## GaAgHg2Se4 (I-42m): share of Se replaced by S required for a target mean nearest-neighbour distance

The question is at which share of Se replaced by S the mean nearest-neighbour distance of GaAgHg2Se4 (I-42m) reaches 2.4363 Å, within 0.0060 Å. Calculations with r2SCAN in VASP answer it. Runs could be performed at 0, 25, 50, 75 and 100 % and at no other settings.

At 0 %, the first run yields 2.5182 Å. The first run, at the extreme end of the available settings, gives a value above the target, so only the settings on one side remain. The next is 25 %, which gives 2.4480 Å. The step moved toward the target without reaching it. Going further, to 50 %, gives 2.4331 Å. This lies within the tolerance, and the search ends after three runs.

Each run described above appears in the table below, in the order carried out.

```
share replaced (%)  mean nearest-neighbour distance (Å)
0                                                2.5182
25                                               2.4480
50                                               2.4331
```